At which biaxial strain in the (001) plane does the density of Ti3Ag (Cu3Au type) come to 5.83 g/cm³, within 0.01 g/cm³? This is answered with calculations using EAM in LAMMPS. The choice is limited to -2, -1, 0, +1 and +2 %, because runs were possible only at these settings.

A first run at 0 % results in 5.80 g/cm³.

Up to this point the value was too low. It is known that stretching a crystal usually lowers its density, so the search moved to −1 % and obtained 5.83 g/cm³.

The difference from the target is within the tolerance, and the search was complete after two runs.